Searching crystals of space group Fm-3m for a chosen elastic constant C11

The task is to find which of 16 crystals of space group Fm-3m has an elastic constant C11 of 314.3 GPa, within 3.0 GPa. We shall calculate the elastic constant C11 with MACE-MPA-0+D3(BJ) in MACE, taking one candidate after another.

Here is the formation energy of each candidate, as found in earlier calculations.

| candidate | formation energy (eV/atom) |
|---|---|
| SrTi2PbO6 | -2.95 |
| Cs2GeI6 | -1.16 |
| Sr2HfPbO6 | -2.74 |
| Ba2SnPbO6 | -2.19 |
| Ba2ZrPdO6 | -2.53 |
| Sr2ZrPdO6 | -2.54 |
| TiSnPb2O6 | -2.06 |
| Sr2ScNbO6 | -3.31 |
| Sr2HfGeO6 | -3.11 |
| BaSrHf2O6 | -3.61 |
| Ba2ZrTiO6 | -3.39 |
| Sr2TiPbO6 | -2.61 |
| LiLaSn2O6 | -2.22 |
| Ba2GdSbO6 | -2.91 |
| BaSrZr2O6 | -3.45 |
| Ba2ZrPbO6 | -2.71 |

A helpful pattern from earlier results on crystals of space group Fm-3m is that a higher formation energy usually comes with a lower elastic constant C11. We follow it when choosing.

We begin with BaSrHf2O6, which gives an elastic constant C11 of 332.9 GPa.

Too high. Following the rule of thumb, we move to a higher formation energy and try BaSrZr2O6 (-3.45 eV/atom), which gives 316.1 GPa.

This is close enough, so this crystal is our answer after two runs.